Which biaxial strain in its plane gives Bi2TeSe2 (single layer) a band gap of 0.99 eV, to within 0.02 eV? We find out by calculating with LDA in VASP. We can only run calculations at -2, -1, 0, +1 and +2 %, so those are the settings we have to work with.

Running first at 0 %, we get 1.08 eV. We're above the target, but with a single run we can't tell which direction helps. So we run at −1 % and get 1.16 eV. We take a linear estimate through the last two runs: about +1.1 %. The nearest available setting, +1 %, gives 1.00 eV. That is within the tolerance, so we stop here after three runs.

Here are all the runs we just went through, in the order we made them.

| strain (%) | band gap (eV) |
|---|---|
| 0 | 1.08 |
| −1 | 1.16 |
| 1 | 1.00 |